The aim was to find the biaxial strain in the (100) plane that brings the density of MoSeS (C2/m) to 6.236 g/cm³, within a tolerance of 0.020 g/cm³, on the basis of SevenNet-0+D3(BJ) calculations carried out in SevenNet. Runs can be carried out only at -2, -1, 0, +1 and +2 %, with no intermediate settings.

We began at -1 %, which yields 6.142 g/cm³.

It is known that stretching a crystal usually lowers its density. As the value reached so far is too low, the search moves to the side this points to, where -2 % gives 6.245 g/cm³.

This value is within the tolerance, so the search ends after two runs.